Searching among films that contain silicon for a particular work function

The task: find among 10 films that contain silicon one whose work function is 4.898 eV, within 0.050 eV. I worked through the candidates one at a time with PBEsol in Quantum ESPRESSO. I started from earlier calculations, which provide the mean nearest-neighbour distance of every candidate, as listed below.

```
candidate       crystal structure                     film  mean nearest-neighbour distance (Å)
ZrPtSi(001)                  Pnma                    7.5 Å                                2.549
ZrSi(110)                    Cmcm                    7.0 Å                                2.553
CoNiSi4(100)                 Pmmn                    7.5 Å                                2.298
CoNi2Si6(001)                Immm                   22.6 Å                                2.296
ZrCuSiAs(100)              P4/nmm                    3.6 Å                                2.454
LaNiSi2(001)                 Cmcm                    6.1 Å                                2.508
MoSi2(0001)                P6_222                   13.1 Å                                2.499
SrAuSi3(100)                 I4mm                    8.8 Å                                2.591
MnCoSi(100)                  Pnma                    8.4 Å                                2.283
PtRh2Si2(0001)                  –  10 Å, Pt at the surface                                2.380
```

In earlier results for films that contain silicon, a larger mean nearest-neighbour distance is mostly paired with a smaller work function. I used that pattern to decide which candidate to try.

The search opens with ZrPtSi(001), whose work function turns out to be 3.967 eV.

Since the value is too low, I chose PtRh2Si2(0001), with a mean nearest-neighbour distance of 2.380 Å, which is smaller. The result is 4.900 eV.

That value is what I was looking for, so the search ends with this crystal.